The aim was a volume per atom of 26.0 Å³ for Na3SbSe4 (I-43m), with a tolerance of 0.1 Å³, reached by varying the biaxial strain in the (001) plane. All runs were done in CP2K at the PBEsol level. Runs were available for -2.4, -1.2, 0, +1.2 and +2.4 %, and only for these.

The run at +2.4 % came first and yielded 27.1 Å³.

The value so far was too high. Because stretching a crystal usually gives it more volume, the next run used 0 %, which gave 26.3 Å³.

From the last two runs, a linear estimate placed the target near -0.9 %. Since -1.2 % was the closest available setting, it was used, giving 26.0 Å³.

This lay close enough to 26.0 Å³, and the search was ended after three runs.